### Selection of a crystal from crystals of two elements by its density

This section identifies a crystal among 13 crystals of two elements whose density equals 3.91 g/cm³ within 0.20 g/cm³. Each candidate is calculated in turn with revPBE+D3 in SIESTA 5.4.2. The table below lists the mean atomic mass, which we know in advance for all candidates.

```
candidate     structure  mean atomic mass (u)
GeO2               Pbcn                    35
Li2Te      antifluorite                    47
InTe              P-6m2                   121
BN             wurtzite                    12
Lu2O3             P-3m1                    80
Na3P             I4/mmm                    25
LaBr3            P6_3/m                    95
Sb2Te3             R-3m                   125
LaI3             P6_3/m                   130
BaS           rock salt                    85
MgCl2              R-3m                    32
HgSe        zinc blende                   140
LaCl3            P6_3/m                    61
```

In earlier results for crystals of two elements, crystals with a higher mean atomic mass mostly show a higher density. The search relies on this trend.

We start with HgSe and obtain a density of 8.23 g/cm³.

The value exceeds the target. We therefore choose LaCl3, whose mean atomic mass is lower at 61 u, and obtain 3.84 g/cm³.

The value matches the target of 3.91 g/cm³ within the tolerance, so this crystal ends the search after two runs.